We have 11 crystals that contain oxygen and want one whose maximum zone-centre phonon frequency without LO shift is 994 cm⁻¹, give or take 10 cm⁻¹. The maximum zone-centre phonon frequency without LO shift is calculated with LAMMPS at the rigid-ion Morse level, one crystal at a time. Earlier calculations provide the following values of the bulk modulus for the candidates.

| candidate | bulk modulus (GPa) |
|---|---|
| Mg2SiGeO6 (C2/m) | 203.23 |
| Mg4ZrSiO8 (C2/m) | 144.56 |
| MgZnSn2O6 (Cm) | 91.11 |
| MgCoO2 (R3m) | 119.70 |
| ZrSi2GeO8 (P-1) | 284.00 |
| MgZnO2 (P4/mmm) | 177.97 |
| SrZrO3 (cubic perovskite) | 181.71 |
| TiZn2SnO6 (C2/m) | 147.77 |
| MgAl4CoO8 (F-43m) | 209.24 |
| Zr6SiGeO16 (C2) | 245.95 |
| Mg2Zn3O5 (Cm) | 138.73 |

For crystals that contain oxygen, earlier results suggest that the maximum zone-centre phonon frequency without LO shift is mostly higher where the bulk modulus is higher. This is our guide in choosing the next candidate.

1. We begin with Mg2SiGeO6, which gives a maximum zone-centre phonon frequency without LO shift of 877 cm⁻¹.
2. Too low. Following the rule of thumb, we move to a higher bulk modulus and try ZrSi2GeO8 (284.00 GPa), which gives 998 cm⁻¹.

This lies within the tolerance, so we have found our crystal after two runs.